Which of 13 crystals that contain indium has a band gap of 2.3 eV within 0.1 eV? Candidates calculated in turn with PBEsol using SIESTA. Geometry from a prior relaxation with PBE. Listed below: candidates and mean atomic mass (known beforehand).

| candidate | structure | mean atomic mass (u) |
|---|---|---|
| MgIn2O4 | I4/mmm | 45.4 |
| GaInAs2N4 | P3m1 | 48.8 |
| GaInN2 | Pna2_1 | 53.1 |
| NaMn2InTe4 | I-42m | 94.8 |
| InCoAgSb | Pmn2_1 | 100.8 |
| ScAl2InN4 | R3m | 33.7 |
| Al3Ga4InO12 | R3 | 33.3 |
| AlInO3 | R3 | 38.0 |
| InAlSb2 | R3m | 96.3 |
| TiIn3N4 | Pm-3m | 56.0 |
| InFe2Co4Sb | R-3m | 73.0 |
| InNiAg | P6_3/mmc | 93.8 |
| Ga5InN6 | R3 | 45.6 |

Guide for the search: in earlier results for crystals that contain indium, band gap mostly falls as mean atomic mass rises, a higher mean atomic mass going with a smaller band gap.

First candidate: TiIn3N4. Band gap: 0.0 eV. Below target, so lower mean atomic mass next: Al3Ga4InO12, mean atomic mass 33.3 u, gives 2.9 eV. Estimate by straight line: mean atomic mass ≈ 38.0 u. Next AlInO3 (38.0 u): 2.3 eV. Accepted as the crystal looked for. Total: three runs.